This entry looks for the strain along [010] under uniaxial stress at which MgSiN2 (Pna2_1) has a minimum direct gap of 5.630 eV, within 0.020 eV. The runs use HSE03 in VASP 6.6.1. PBEsol was used for the preceding structure relaxation. The settings that can be computed are -1.2, 0, +1.2 and +2.4 %.

The search starts at +1.2 %. The result there is 5.667 eV. Too high. A single run cannot show the direction, so 0 % is tried next. It gives 5.707 eV. The last two points, joined by a straight line, meet the target at about +2.3 %. The closest setting on offer is +2.4 %. There the value is 5.583 eV. The results for +1.2 % and +2.4 % lie on either side of 5.630 eV. These two settings are neighbours, so nothing lies between them. Neither is close enough. +1.2 % comes closest, with 5.667 eV. Interpolating in a straight line gives about +1.7 %.